At which biaxial strain in the (001) plane does the mean nearest-neighbour distance of NiAg4PdSn2 (Pm) come to 2.8094 Å, within 0.0010 Å? Calculations with PBEsol in CP2K 2026.2 give the answer. Calculations are available only at the following settings: 0, +1, +2 and +3 %.

At +2 %, the first run gives 2.8258 Å. Given that the value is too high and that stretching a crystal usually moves its atoms apart, the appropriate next setting is 0 %. It yields 2.8087 Å. The result lies within the tolerance, and no further runs are needed. For an exact value of 2.8094 Å, interpolation between the runs gives about +0.08 %.